Ta2Ni (I4/mcm): Poisson's ratio as a function of share of Ni replaced by Pt

The aim was to find the share of Ni replaced by Pt at which the Poisson's ratio of Ta2Ni (I4/mcm) reached 0.324, within 0.001. This was determined by calculations with PBEsol in the unnamed code. Runs were possible only at the following settings: 0, 25, 50, 75 and 100 %.

Starting at 75 %, the calculation gave a value of 0.314. Being too low, the result called for a second run, since one run alone did not indicate the direction. At 100 %, the value was 0.310. Since the previous step moved away from the target, the setting was changed to 50 %, on the opposite side. The result was 0.319. Drawing a straight line through the two most recent results gave an estimate of about 22 %. At 25 %, the nearest setting available, the value was 0.322. A straight line through the last two results reached the target at about 8 %. The nearest available setting was 0 %, which gave 0.328. No available setting met the tolerance. The target, 0.324, fell between the results at 0 % and 25 %, and of these 25 % came nearest, giving 0.322. Linear interpolation between them suggested a setting of about 17 %.